**Finding a target longitudinal speed of sound among crystals that contain rhodium**

Using r2SCAN in VASP, we calculate the longitudinal speed of sound of 16 crystals that contain rhodium one at a time until one reaches 5.920 km/s, within 0.100 km/s. The table lists the volume per atom of every candidate, taken from earlier calculations.

```
candidate             volume per atom (Å³)
Rh3Pb2Te2 (R-3m)                      22.1
VRh3 (Cu3Au type)                     13.5
Rh7W (Fm-3m)                          14.0
Al2RhRu (P4/mmm)                      13.2
Al4Co2RhRu (I4/mmm)                   12.3
Rh2As (antifluorite)                  15.4
RhPb (R-3m)                           19.7
ScRh (CsCl type)                      16.6
ThRh3 (Cu3Au type)                    17.3
Rh3Ge2Se2 (R-3m)                      17.1
Rh2Bi (antifluorite)                  19.5
AuRh3 (Cu3Au type)                    14.7
YRh3B (Pm-3m)                         14.6
Al4RhRu3 (Im-3m)                      13.3
Rh3Si2Se2 (R-3m)                      16.2
Rh2Sb (antifluorite)                  18.0
```

Among crystals that contain rhodium, a larger volume per atom mostly goes with a lower longitudinal speed of sound, according to earlier results. This guides our next pick. We begin the search with ScRh and obtain 5.566 km/s. We need a higher value, so we choose Rh2As, with a smaller volume per atom of 15.4 Å³. Its result is 5.575 km/s. That is too low, so we turn to a crystal with a smaller volume per atom: YRh3B, with 14.6 Å³. It gives 5.889 km/s. The result lies within the tolerance of the target, which makes this the crystal we seek.